Calculations with r2SCAN, performed in VASP 6.6.1, are used to determine the strain along [110] under uniaxial stress at which BAs (zinc blende) attains a volume per atom of 13.558 Å³, to within 0.010 Å³. The set of settings at which calculations were possible is limited to -2.25, -1.5, -0.75 and 0 %.

The search begins at 0 %, where the value obtained is 13.708 Å³. At this stage the result is too high. It is known that stretching a crystal usually gives it more volume, and the search therefore moves to −1.5 %. This setting gives 13.553 Å³. The result is therefore within the tolerance, and the search concludes.